Lattice parameter a of LiZnP (half-Heusler) as a function of share of P replaced by N

The aim is to find the share of P replaced by N at which the lattice parameter a of LiZnP (half-Heusler) reaches 5.70 Å, within 0.04 Å. This is determined with PBEsol calculations in VASP 6.6.1. Runs are available at 0, 25, 50, 75 and 100 % and at no intermediate or further settings.

The run at 50 % is the first and gives 5.29 Å. Because the value is too low and one point does not give the direction, the next run is at 75 %. The result is 5.08 Å. Drawing a straight line through the last two points puts the target near 1 %. The run at 0 %, the nearest available setting, gives 5.67 Å. Since this is close enough to 5.70 Å, the search is complete.